### Searching crystals of space group P6/mmm for a target maximum zone-centre phonon frequency without LO shift

This search covers 15 crystals of space group P6/mmm. The goal is a maximum zone-centre phonon frequency without LO shift of 963.9 cm⁻¹, within 30.0 cm⁻¹. Each candidate is calculated in turn with PBEsol in VASP 6.6.1. Each candidate has a known mean nearest-neighbour distance from previous calculations. The table shows these values.

| candidate | mean nearest-neighbour distance (Å) |
|---|---|
| TaB2 | 1.9969 |
| LaZn3Si2 | 2.6619 |
| Na2Tl | 3.1704 |
| WO3 | 1.9055 |
| In2Ni3Au | 2.5770 |
| SrGa2Au3 | 2.7658 |
| CrP2 | 2.4373 |
| TaGa2 | 2.6276 |
| ZrAl2 | 2.6913 |
| YSi2 | 2.5840 |
| NbB2 | 2.0010 |
| Hg | 3.0423 |
| Al2Mo | 2.5817 |
| PtPb | 2.8751 |
| TaAl2 | 2.6427 |

Earlier results for crystals of space group P6/mmm show a trend. Those with a larger mean nearest-neighbour distance mostly have a lower maximum zone-centre phonon frequency without LO shift. This trend guides the choice of candidates.

The first crystal tried is ZrAl2, with a maximum zone-centre phonon frequency without LO shift of 409.4 cm⁻¹. The value falls short of the target. The search moves to a smaller mean nearest-neighbour distance. WO3 has 1.9055 Å and gives 973.2 cm⁻¹. The result is within the tolerance of the target. This crystal is the answer, found after two runs.